This memo describes a search for the pressure at which AlAgSe2 (I-42d) has a lattice parameter c of 10.926 Å, within 0.007 Å. Each run is a calculation with PBEsol in the unnamed plane-wave code. Only the settings 0, 0.5, 1, 1.5 and 2 GPa can be used for the calculations.

We start at 0 GPa, which gives 11.031 Å. The value so far is too high. Since pressure usually shortens the lattice parameters, the next run moves to 0.5 GPa, which gives 10.995 Å. The straight line through the last two points crosses the target at about 1.46 GPa. Running at 1.5 GPa, the closest available setting, gives 10.922 Å. With this result inside the tolerance, the search for 10.926 Å is complete after three runs.